Search over 8 crystals that contain cadmium for an elastic constant C44 of 29.78 GPa, within 1.00 GPa. Method: PET-OMAD-S. Program: UPET. One candidate per run. Earlier calculations give the volume per atom of each candidate:

| candidate | structure | volume per atom (Å³) |
|---|---|---|
| CdS | wurtzite | 24.8 |
| Zn2CdSe3 | P3m1 | 24.2 |
| Cd3TeSeS | P3m1 | 28.9 |
| La2CdPtGe2 | P-6m2 | 23.5 |
| Ti2Cd | I4/mmm | 17.6 |
| Cd4HgRh2Si | R3m | 19.2 |
| Na2Cd3Te4 | P-43m | 33.6 |
| Cd7Se2S5 | I-4m2 | 25.7 |

For crystals that contain cadmium, earlier results indicate that the elastic constant C44 is mostly lower where the volume per atom is larger. The search uses this to decide which candidate to try.

Starting with La2CdPtGe2 gives an elastic constant C44 of 36.48 GPa. Too high. Next is a crystal with a larger volume per atom, CdS at 24.8 Å³. Result: 14.49 GPa. By a straight line through the two latest results, the target lies near a volume per atom of 23.9 Å³. Zn2CdSe3 is closest among the rest, at 24.2 Å³, and gives 19.35 GPa. No match found. Going by the results so far and the search rule, the wanted crystal should have a volume per atom from 23.5 Å³ to 24.2 Å³. No untried candidate has a volume per atom in this range. The closest result was 36.48 GPa, for La2CdPtGe2.